# Identification of a crystal with a prescribed minimum direct gap among films that contain oxygen

To identify which of 13 films that contain oxygen reaches a minimum direct gap of 3.010 eV within 0.200 eV, the minimum direct gap is calculated candidate by candidate with RPBE as implemented in SIESTA 5.4.2.

The following table lists the candidates together with their mean nearest-neighbour distance, taken from earlier calculations.

| candidate | crystal structure | film | mean nearest-neighbour distance (Å) |
|---|---|---|---|
| Zr3Hf3S4O8(001) | – | 8 Å, S at the surface | 2.1742 |
| SiO2(100) | rutile | 6.3 Å | 1.7533 |
| Ta2O5(010) | Cmmm | 13.1 Å | 1.9491 |
| SiGeO4(110) | I4_1md | 6.5 Å | 1.7955 |
| Hf2Sn3O10(001) | – | 8 Å, Hf at the surface | 2.0133 |
| ZnP2O6(001) | C2/c | 9.5 Å | 1.5952 |
| GeO2(0001) | P3_221 | 9.6 Å | 1.7896 |
| ZrHfO4(001) | – | 8 Å, O at the surface | 2.0327 |
| ZrSiO4(110) | I4_1/amd | 9.4 Å | 1.7426 |
| SnO2(001) | – | 8 Å, Sn at the surface | 2.0405 |
| In2O3(10-11) | R-3c | 9.2 Å | 2.1197 |
| Si2Sn3O10(001) | – | 8 Å, Si at the surface | 1.8265 |
| Zr3Hf3Se4O8(001) | – | 8 Å, Se at the surface | 2.2168 |

Among films that contain oxygen, a larger mean nearest-neighbour distance has been found in earlier results to go mostly with a smaller minimum direct gap, and the selection was guided accordingly.

The first candidate is GeO2(0001), for which a minimum direct gap of 3.369 eV is obtained.

To lower the result, a crystal with a larger mean nearest-neighbour distance is selected: Si2Sn3O10(001) (1.8265 Å). Its calculation yields 0.459 eV.

The value is too low, and SiGeO4(110), having a smaller mean nearest-neighbour distance of 1.7955 Å, is therefore examined. It gives 2.466 eV.

After three runs, the search was concluded without a match. A mean nearest-neighbour distance between 1.7896 Å and 1.7955 Å is indicated for the sought crystal by the guiding rule and the data collected, but no untried candidate lies within that range. The nearest result was that of GeO2(0001), 3.369 eV.